Crystals of two elements: selection by density

Which of 11 crystals of two elements has a density of 2.29 g/cm³, within 0.40 g/cm³? The density is calculated for one candidate at a time with PBEsol in CP2K 2026.2. The mean atomic mass of each candidate is already known and is listed below.

```
candidate           mean atomic mass (u)
FePt (P4/mmm)                     125.46
SiGe9 (R3m)                        68.18
ZnCu (CsCl type)                   64.46
CaCl2 (fluorite)                   36.99
ZrAl (P4/mmm)                      59.10
HfRu3 (Cu3Au type)                120.42
CdCu (CsCl type)                   87.98
CuMo (R-3m)                        79.75
CdO (P4_2/mnm)                     64.20
IrSi (Pnma)                       110.15
Na3Bi (Fm-3m)                      69.49
```

In earlier results for crystals of two elements, those with a higher mean atomic mass have mostly shown a higher density. The search makes use of this. The first candidate is Na3Bi, with a density of 4.06 g/cm³. The result exceeds the target. The next candidate is therefore ZrAl, whose mean atomic mass is lower at 59.10 u, and it yields 5.19 g/cm³. Against expectation, the result for ZrAl is further off, and the mean atomic mass alone cannot be relied upon. With the result above the target, CaCl2 follows, having a mean atomic mass of 36.99 u, which is lower. Its result is 2.49 g/cm³. With the target of 2.29 g/cm³ met within the tolerance, the search ends here, after three runs, with this crystal.